Among 11 crystals of space group Imma, one with a Young's modulus of 55 GPa within 6 GPa is sought. MACE-MPA-0+D3(BJ) calculations in MACE, one candidate at a time.

Earlier calculations give the volume per atom of each candidate:

```
candidate   volume per atom (Å³)
ScZnAlO4                   10.81
MgScGaO4                   11.30
Y2Cu2SeSO2                 15.44
MgGaInO4                   11.73
GaInCdO4                   12.87
ScZnGaO4                   11.36
Ca3SiS                     27.08
LaYI2O2                    24.71
ZnAlInO4                   11.30
ZrSnS4                     23.01
ScInN2                     11.89
```

The search is guided by earlier results for crystals of space group Imma: where the volume per atom is larger, the Young's modulus is mostly lower.

Starting with ScInN2: Young's modulus 297 GPa. Above the target, so a larger volume per atom is tried next. Ca3SiS, at 27.08 Å³, gives 46 GPa. By a straight line through the last two results, the target lies near a volume per atom of 26.54 Å³. LaYI2O2, at 24.71 Å³, comes nearest and gives 59 GPa. This crystal is the one looked for, and the search ends here.